We looked among 9 point defects in crystals that contain phosphorus for one whose change in volume per atom came to 1.8 %, within 0.2 %, calculating one candidate after another with LDA in SIESTA.

For each candidate, the distance to the site's neighbours was known from previous calculations. These values are collected in the following table.

```
candidate,crystal structure,defect,mean distance to neighbours (Å)
GaIn2BiP2,P3m1,"25% Se, −1% biaxial strain in the (0001) plane",2.676
GaIn3SbP3,Pmm2,16.7% Sn,2.716
GaTlAsP,Pmm2,"25% C, −0.75% biaxial strain in the (001) plane",2.169
AlIn5P6,Pm,"Hg-doped, cell of 24 atoms",2.502
Ga5As4P,R3m,6.25% Bi,2.605
Ga2In4Sb3P3,Pmm2,25% Cd,2.755
Al2PN,R3m,14.3% S,2.289
GaIn3P4,P-43m,12.5% Te,2.795
In4PN3,Pmm2,12.5% Hg,2.293
```

Among point defects in crystals that contain phosphorus, a larger distance to the site's neighbours had mostly gone together with a larger change in volume per atom in earlier results. The search made use of this.

The search began with GaTlAsP with 25% C, which gave −3.6 %. That was too low, so the next candidate had a larger distance to the site's neighbours: Ga5As4P with 6.25% Bi, with 2.605 Å. It gave 1.7 %. This was the crystal in question, since its value lay within the tolerance of the target.